Target: a volume per atom of 26.66 Å³ for Cd3HgSe2S2 (P3m1), within 0.05 Å³. Setting: biaxial strain in the (0001) plane. Method: Stillinger-Weber in LAMMPS. Calculations are available only at -1, 0, +1 and +2 %.

The first run, at 0 %, gives 26.29 Å³.

Because stretching a crystal usually gives it more volume, a result that is too low points to +1 %. That setting gives 26.65 Å³.

This value is close enough to 26.66 Å³. The search is complete after two runs.